A worked search: phonon-limited resistivity at 300 K across crystals with the cubic Laves structure

This example shows how to search 15 crystals with the cubic Laves structure for a phonon-limited resistivity at 300 K of 27 μΩ cm, to within 1 μΩ cm, by calculating the phonon-limited resistivity at 300 K of one candidate at a time with r2SCAN in the unnamed code. Here is the Drude plasma energy of each candidate, as found in earlier calculations.

| candidate | Drude plasma energy (eV) |
|---|---|
| Cu2Pt | 6.5 |
| NaAg2 | 6.1 |
| InCu2 | 6.5 |
| SrAl2 | 5.3 |
| NaAu2 | 5.8 |
| TaNb2 | 4.3 |
| MgCu2 | 7.7 |
| YAl2 | 3.7 |
| YRh2 | 3.7 |
| ZrMo2 | 5.1 |
| LaPt2 | 3.1 |
| LuAl2 | 4.3 |
| TaBe2 | 3.5 |
| NaIn2 | 6.3 |
| SrPt2 | 4.5 |

A helpful pattern from earlier results on crystals with the cubic Laves structure is that a higher Drude plasma energy usually comes with a lower phonon-limited resistivity at 300 K. We follow it when choosing.

Our first calculation is for SrAl2, and it gives 17 μΩ cm.

The result is below the target, so the next candidate should have a lower Drude plasma energy. We choose YAl2, with 3.7 eV, and get 29 μΩ cm.

We are above the target, so we go to TaNb2, whose Drude plasma energy is higher at 4.3 eV. This gives 30 μΩ cm.

With TaNb2, we have moved away from the target despite the rule of thumb. The Drude plasma energy alone does not decide the result, and we carry on searching. We are above the target, so we go to SrPt2, whose Drude plasma energy is higher at 4.5 eV. This gives 27 μΩ cm.

This is close enough, so this crystal is our answer after four runs.